Adjusting biaxial strain in the (100) plane to obtain a given density for AlB2N3 (I-4m2)

The aim is to find, by calculation with LDA in VASP, the biaxial strain in the (100) plane for which the density of AlB2N3 (I-4m2) equals 3.51 g/cm³ within 0.01 g/cm³. Calculations are available at -1, -0.5, 0, +0.5 and +1 % and at no other settings.

We begin at +0.5 %, where the calculation yields 3.48 g/cm³. With the current result too low, the next step follows from the fact that stretching a crystal usually lowers its density. That step is -0.5 %, and its value is 3.54 g/cm³. Drawing a straight line through the two latest points, one expects the target at roughly 0.00 %. At 0 %, the nearest setting available, the calculation gives 3.51 g/cm³. With this result inside the tolerance, the search stops here, having taken three runs.